### Finding a given band gap among films with (11-20) faces

I looked for a crystal among 11 films with (11-20) faces with a band gap of 0.64 eV within 0.09 eV, calculating one candidate at a time with r2SCAN in GPAW 26.7.0.

Below is the mean nearest-neighbour distance of each candidate, taken from earlier calculations.

| candidate | crystal structure | film | mean nearest-neighbour distance (Å) |
|---|---|---|---|
| Ga2AsP(11-20) | R3m | 6.0 Å | 2.38 |
| GaAlAs2(11-20) | R3m | 4.0 Å | 2.39 |
| Al2InAs3(11-20) | P3m1 | 8.2 Å | 2.47 |
| BaAlSi(11-20) | P-6m2 | 6.4 Å | 2.77 |
| GaInAs2(11-20) | R3m | 6.2 Å | 2.49 |
| GeC5(11-20) | P3m1 | 6.9 Å | 1.55 |
| ZnCdTe2(11-20) | P3m1 | 6.6 Å | 2.64 |
| AlB2(11-20) | P6/mmm | 6.0 Å | 1.90 |
| B3AsP2(11-20) | P3m1 | 4.9 Å | 1.95 |
| Si3C(11-20) | P3m1 | 10.1 Å | 1.99 |
| CsGeCl3(11-20) | R3m | 3.9 Å | 2.58 |

Earlier results for films with (11-20) faces point to a rule that holds for most of them: a larger mean nearest-neighbour distance goes with a larger band gap. The candidates were picked on that basis. For ZnCdTe2(11-20), the first candidate, the result is 2.31 eV. Too high. I moved to a smaller mean nearest-neighbour distance with Si3C(11-20) (1.99 Å), which gives 0.00 eV. Too low. I moved to a larger mean nearest-neighbour distance with Ga2AsP(11-20) (2.38 Å), which gives 0.62 eV. This is the crystal in question. The search is finished after three runs.